## Finding the biaxial strain in the (0001) plane that gives Ta2C (CdI2 type) the wanted volume per atom

Goal: find the biaxial strain in the (0001) plane at which Ta2C (CdI2 type) has a volume per atom of 13.08 Å³, give or take 0.04 Å³. Method: r2SCAN in the unnamed code. The settings we could run are -3.6, -2.4, -1.2 and 0 %. Nothing in between was computed.

Starting point -2.4 %, result 13.33 Å³. Stretching a crystal usually gives it more volume. Given that the value is too high, -3.6 % is the sensible next setting, and it gives 13.10 Å³. That meets the target of 13.08 Å³ within the tolerance. The search is finished.